Using GPAW and HSE06@PBE, we sought the strain along [001] under uniaxial stress at which the band gap of NaZnP (P4/nmm) comes to 1.645 eV, with a tolerance of 0.010 eV. All crystal structures had been relaxed with PBEsol before these calculations. We can run at -3, -1.5, 0, +1.5 and +3 % and at no other setting.

Starting at 0 %, we obtain 1.715 eV.

The value is too high. With only one point, the direction is unclear, so we try -1.5 %, which gives 1.640 eV.

That is within tolerance, so no further run is needed. The search took two runs.